## Density among crystals of three elements

Calculations with r2SCAN+rVV10 in the unnamed code are made, one candidate after another, to find which of 10 crystals of three elements reaches a density of 5.15 g/cm³ within 0.10 g/cm³.

The following table gives the mean atomic mass of every candidate, which is available beforehand:

| candidate | mean atomic mass (u) |
|---|---|
| WMo3Se8 (P-6m2) | 92.0 |
| TaAlO4 (Cmc2_1) | 45.3 |
| MoSO (P4/nmm) | 48.0 |
| NbW3Se8 (P-6m2) | 106.3 |
| W2SeS3 (P-3m1) | 90.5 |
| SnSb2O6 (R3) | 50.9 |
| TiSiGe (F222) | 49.5 |
| SnPb3O4 (I4mm) | 100.5 |
| VCrB4 (Pmma) | 24.4 |
| TaCrC2 (P4/mmm) | 64.2 |

Earlier results for crystals of three elements show that those with a higher mean atomic mass mostly have a higher density. This guides the choice of candidates.

The search begins with W2SeS3. Its density is calculated to be 8.02 g/cm³. Since the value is too high, MoSO is calculated next, its mean atomic mass (48.0 u) being lower. The result is 5.75 g/cm³. The last two results, joined by a straight line, suggest a mean atomic mass of about 36.8 u. Among the candidates not yet calculated, TaAlO4 (45.3 u) is closest. It gives 6.41 g/cm³. The outcome for TaAlO4 departs from what the mean atomic mass would suggest, moving away from the target. With this in mind, the search is continued. Being too high, this result points to a crystal with a lower mean atomic mass. The choice falls on VCrB4 (24.4 u), which yields 5.21 g/cm³. Its value lies within the tolerance, and this crystal is accordingly the one that was sought. The search required four runs.